### Finding a given formation energy among crystals that contain hafnium

The question is which of 10 crystals that contain hafnium has a formation energy of -1.6978 eV/atom, within 0.0700 eV/atom. The formation energy is calculated with PBEsol in the unnamed plane-wave code, one candidate at a time.

For each candidate, the mean nearest-neighbour distance is known from previous calculations:

```
candidate,mean nearest-neighbour distance (Å)
Hf2TiMoN2 (Amm2),2.09
Ba2HfTaO6 (Fm-3m),2.21
Hf2Ge (I4/mcm),2.74
ZrHf3Mo8 (R3m),2.80
ZrHf (Cm),3.10
HfCo4Ge6 (I-42m),2.33
ZrHfC2 (P-6m2),2.31
HfTaSi2 (R-3m),2.58
HfFePd6 (P4/mmm),2.73
HfVN2F2 (Pm),1.97
```

For crystals that contain hafnium, earlier results show a higher formation energy mostly in those with a larger mean nearest-neighbour distance. The search follows this.

First candidate: HfCo4Ge6, giving -0.3606 eV/atom. The result is above the target, so I took HfVN2F2, with a smaller mean nearest-neighbour distance of 1.97 Å. It gives -1.9926 eV/atom. A straight line through the last two results puts the target at a mean nearest-neighbour distance of about 2.04 Å. Of those left, Hf2TiMoN2 comes nearest (2.09 Å), and it gives -1.1697 eV/atom. No crystal was found. Given the results so far and the rule that set the order of the search, the window for the mean nearest-neighbour distance is 1.97 Å to 2.09 Å. None of the remaining candidates lies in that window. The closest result: HfVN2F2, with -1.9926 eV/atom.